The target is a c-axis Drude plasma energy of 3.450 eV, with a tolerance of 0.200 eV. We compute candidates from 9 crystals that contain vanadium one after the other, using PBEsol in GPAW.

For each candidate, the Fermi velocity is known from earlier calculations. The table lists these values.

```
candidate,structure,mean Fermi velocity (×10⁵ m/s)
NbV3,P4/mmm,3.443
TiVGe2,P4/mmm,2.477
VW2,I4/mmm,7.046
V3Mo,P4/mmm,3.750
TiVC2,P4/mmm,4.407
V2GeC,R3m,3.140
VMoC2,P-3m1,3.102
TiVSi2,P4/mmm,2.786
ZrVC2,P4/mmm,4.070
```

Among crystals that contain vanadium, a higher Fermi velocity mostly goes with a higher c-axis Drude plasma energy, according to earlier results. We use this to pick the next candidate. Candidate one is ZrVC2, which yields 5.394 eV. This is too high, so we take a crystal with a lower Fermi velocity next: TiVSi2, whose Fermi velocity is 2.786 ×10⁵ m/s. It gives 3.734 eV. The last two results define a line that meets the target at a Fermi velocity of roughly 2.566 ×10⁵ m/s. We choose TiVGe2, with 2.477 ×10⁵ m/s, and get 3.461 eV. This crystal matches the target of 3.450 eV, and the search stops after three runs.